## Finding the strain along [111] under uniaxial stress that gives CdTe (zinc blende) a target density

Using LAMMPS at the Stillinger-Weber level, we searched for the strain along [111] under uniaxial stress giving CdTe (zinc blende) a density of 5.882 g/cm³, within 0.007 g/cm³. Calculations can only be run at the following settings: -4.5, -3, -1.5 and 0 %.

The first run, at 0 %, gives 5.788 g/cm³. The current value is too low. As stretching a crystal usually lowers its density, -3 % is the sensible next step, and it gives 5.878 g/cm³. Close enough to 5.882 g/cm³, so the search is complete.